The aim is to find the thickness of a film with (110) faces at which LiZnP (half-Heusler) has an ionisation energy of 4.117 eV, within 0.002 eV. Each run is a PBE calculation in Quantum ESPRESSO 7.5. The available settings are 6.1, 10.2, 14.2 and 18.3 Å, and runs at any other setting are not possible.

At 10.2 Å, the result is 4.147 eV. Since one run cannot show the direction, and the value is above the target, the next run is at 6.1 Å. It yields 4.285 eV.

The direction was wrong. Going to the other side, at 14.2 Å, gives 4.123 eV. The last step went in the right direction but not far enough. The next run, at 18.3 Å, goes further and gives 4.117 eV. This matches the target within tolerance. Four runs in total.